Which of 11 crystals of space group P-6m2 has a transverse speed of sound of 2.44 km/s, within 0.07 km/s? The transverse speed of sound is calculated for one candidate at a time with SevenNet-0 in SevenNet 0.13.0. The table below lists the volume per atom of the candidates, as obtained in earlier calculations.

| candidate | volume per atom (Å³) |
|---|---|
| Y2ScAlO6 | 13.0 |
| Zr2V | 20.2 |
| NbNi6Mo | 12.1 |
| Ti2V | 15.9 |
| TaWCN | 11.0 |
| Hf2V | 19.5 |
| NbIr6Mo | 15.0 |
| Ti2TaSiC2 | 12.4 |
| Ta2SeC | 14.9 |
| Al2CuAg | 15.6 |
| ZrHf3N4 | 11.8 |

Earlier results for crystals of space group P-6m2 show that those with a larger volume per atom mostly have a lower transverse speed of sound. This tendency guides the choice among the candidates.

The search begins with Al2CuAg. Its transverse speed of sound is 1.80 km/s. The value falls short of the target, so we turn to a smaller volume per atom and calculate Y2ScAlO6 (13.0 Å³), which yields 3.87 km/s. A straight line through the last two results puts the target at a volume per atom of about 14.8 Å³. Of the crystals left, Ta2SeC comes nearest, with 14.9 Å³, and gives 2.49 km/s. No further crystals need to be examined, since this one meets the target within the tolerance.